At what strain along [110] under uniaxial stress does the volume per atom of Ti3InN (Pm-3m) come to 14.306 Å³, within 0.007 Å³? This is settled by calculations with SevenNet-0+D3(BJ) in SevenNet. Calculations are available only at 0, +0.75, +1.5 and +2.25 %.

A first calculation at +0.75 % gives 14.320 Å³.

The value so far is too high. Since stretching a crystal usually gives it more volume, the next setting is 0 %, which gives 14.284 Å³.

The target of 14.306 Å³ lies between the results for the neighbouring settings 0 % and +0.75 %, yet neither comes within the tolerance. The closer is +0.75 %, with 14.320 Å³, and a straight line between the two results reaches the target at about +0.46 %.